Finding the share of O replaced by S that gives Zr2HfTiO8 (C222) a target lattice parameter c

We run VASP with rMS-RPBEl at several values of the share of O replaced by S until the lattice parameter c of Zr2HfTiO8 (C222) lies within 0.02 Å of 7.05 Å. Runs are possible only at 0, 25, 75 and 100 %, and the search therefore stays within this set.

At 25 %, the first calculation yields 6.35 Å.

We are below the target and do not yet know the direction, so we probe 75 %. The result is 7.02 Å.

Not far enough yet. The next run goes on to 100 % and returns 7.10 Å.

The search ends without a match. Settings 75 % and 100 % sit next to each other and their results enclose 7.05 Å, yet both miss the tolerance. The nearer one is 75 % at 7.02 Å. Interpolating linearly between them gives roughly 84 %.

We collect every run from the steps above in the following table, in the order of execution.

| share replaced (%) | c (Å) |
|---|---|
| 25 | 6.35 |
| 75 | 7.02 |
| 100 | 7.10 |